Using MACE-MPA-0 in MACE, we search for the biaxial strain in the (0001) plane at which the volume per atom of CdSnO3 (R32) equals 13.18 Å³, give or take 0.04 Å³. Calculations are available only at -3, -1.5, 0, +1.5 and +3 %, so the answer has to be one of these settings.

Starting at -3 %, we find 12.96 Å³. At present the result is too low. We know that stretching a crystal usually gives it more volume, and this points towards -1.5 %. That setting gives 13.17 Å³. This is within the tolerance, so the search ends here.